Calculations with PET-OMAD-S+D3(BJ) in UPET were used to find the biaxial strain in the (100) plane giving SiO2 (Pccn) a volume per atom of 13.779 Å³, within 0.020 Å³. Runs were possible only at the following settings: 0, +1, +2 and +3 %.

The first run, at 0 %, gave 13.634 Å³. The next setting, +1 %, was chosen on the side indicated by the fact that stretching a crystal usually gives it more volume, as the value so far was too low. It gave 13.773 Å³. This was close enough to 13.779 Å³, and the search was closed after two runs.